To find the pressure at which the lattice parameter a of HfSnPb2O6 (P4/mmm) comes to 4.098 Å (within 0.007 Å), I ran PET-OMAD-S calculations in UPET. Keep in mind that calculations could only be done for 0, 5, 10, 15 and 20 GPa.

The first run, at 5 GPa, gives 4.064 Å.

Given that pressure usually shortens the lattice parameters and that the result is too low, 0 GPa is next. That run returned 4.103 Å. That matches 4.098 Å within tolerance, so the search is done.